Search among films with (11-20) faces for a given electron affinity

10 films with (11-20) faces. Looking for an electron affinity of 2.66 eV (within 0.07 eV). One calculation per candidate, r2SCAN in VASP. Geometry came from an earlier relaxation with PBEsol, not with the method used here. The table lists the band gap for each candidate. These values come from earlier calculations.

```json
[
  {"candidate": "GaBSb2(11-20)", "crystal structure": "R3m", "film": "8.0 Å", "band gap (eV)": 0.44},
  {"candidate": "Al2O3(11-20)", "crystal structure": "R-3c", "film": "7.2 Å", "band gap (eV)": 3.90},
  {"candidate": "Ga2In2SbAs3(11-20)", "crystal structure": "R3m", "film": "6.4 Å", "band gap (eV)": 0.48},
  {"candidate": "Al5As2P3(11-20)", "crystal structure": "R3m", "film": "3.9 Å", "band gap (eV)": 2.44},
  {"candidate": "SrAl2Si2(11-20)", "crystal structure": "P-3m1", "film": "12.5 Å", "band gap (eV)": 0.27},
  {"candidate": "Ge3C(11-20)", "crystal structure": "P3m1", "film": "7.2 Å", "band gap (eV)": 0.18},
  {"candidate": "Al2In3Sb4As(11-20)", "crystal structure": "R3m", "film": "8.9 Å", "band gap (eV)": 1.05},
  {"candidate": "K4ZnAs2(11-20)", "crystal structure": "R-3m", "film": "14.2 Å", "band gap (eV)": 0.75},
  {"candidate": "MgCdTeS(11-20)", "crystal structure": "R3m", "film": "4.3 Å", "band gap (eV)": 3.03},
  {"candidate": "LaAlH6(11-20)", "crystal structure": "R-3m", "film": "6.4 Å", "band gap (eV)": 2.93}
]
```

Earlier results on films with (11-20) faces: as the band gap rises, the electron affinity mostly falls. A larger band gap usually means a smaller electron affinity. This guides which candidate to try.

1. First candidate: Al2In3Sb4As(11-20). Electron affinity: 3.95 eV.
2. Too high. Next comes LaAlH6(11-20), whose band gap is larger at 2.93 eV. Its result is 2.70 eV.

LaAlH6(11-20) meets the target with 2.70 eV. Done after two runs.